For WS2 (P6_3/mmc), we look for the biaxial strain in the (0001) plane that gives a density of 7.836 g/cm³ within 0.040 g/cm³, using LDA calculations in GPAW. The setup permits runs at -3, -1.5, 0, +1.5 and +3 %. No intermediate or further settings enter the calculation.

The first run, at 0 %, gives 8.030 g/cm³. So far the value is too high. We know that stretching a crystal usually lowers its density. The next run therefore uses +3 % and returns 7.659 g/cm³. A straight line through the two latest runs points to about +1.6 %. The closest available setting, +1.5 %, returns 7.842 g/cm³. The target is met at +1.5 %, with 7.842 g/cm³. In total we use three runs.